Finding the pressure that gives InGeBiTe4 (I-4m2) a target lattice parameter a

The task is to find the pressure at which InGeBiTe4 (I-4m2) has a lattice parameter a of 6.049 Å, within 0.020 Å. Calculations with PBE in GPAW 26.7.0 provide the answer. You can run the calculation only at 0, 2, 4, 6 and 8 GPa.

Run one uses 4 GPa and returns 6.012 Å.

So far the result is too low. We know that pressure usually shortens the lattice parameters. This tells us which side to search, and the next run uses 2 GPa, which gives 6.090 Å.

No setting reaches the target of 6.049 Å. The neighbouring settings 2 GPa and 4 GPa give results on either side of it, but neither lies within the tolerance. The closer one is 4 GPa, with 6.012 Å. A straight line between the two results crosses the target at about 3.1 GPa.